I want to find which of 9 crystals of four elements has a band gap of 0.404 eV, within 0.080 eV. I calculate the band gap one candidate at a time with rSCAN in VASP 6.6.1. The geometries come from an earlier relaxation with PBE. For each candidate the table gives the known mean atomic mass.

| candidate | structure | mean atomic mass (u) |
|---|---|---|
| Ti2Ni3PtSi2 | Pm | 65.4 |
| Ba2ZrTiO6 | P4mm | 51.0 |
| ZrSi3Ge2N8 | C2/m | 30.9 |
| GaTlBiI | P6_3mc | 152.5 |
| Al2In3BiAs4 | R3m | 90.7 |
| AlGaIn2As4 | Pm | 78.3 |
| HfTi2SnS8 | C222 | 54.1 |
| LaAl2BiO6 | Imm2 | 49.8 |
| Sr2TiMoO6 | I4/m | 41.5 |

The choice is guided by earlier results for crystals of four elements, where a higher mean atomic mass has mostly come with a smaller band gap.

1. My first calculation is for Al2In3BiAs4. The result is 0.000 eV.
2. To bring the value up I go to a lower mean atomic mass: AlGaIn2As4 at 78.3 u gives 0.356 eV.

This is the crystal I was looking for.